The aim was to find the strain along [11-20] under uniaxial stress that brings the density of MoS2 (R3m) to 5.094 g/cm³, within 0.005 g/cm³. I calculated it with PBE+D3(BJ) in VASP. My runs can be set up at 0, +1.2, +2.4 and +3.6 % and nowhere else.

A first calculation at +3.6 % gives 5.066 g/cm³.

The current value is too low. From physics, stretching a crystal usually lowers its density. The next setting is therefore +1.2 %, and there the value is 5.127 g/cm³.

The linear estimate from the last two runs is about +2.5 %. I used +2.4 %, the nearest setting available, and it gives 5.095 g/cm³.

This is within the tolerance, so I ended the search here.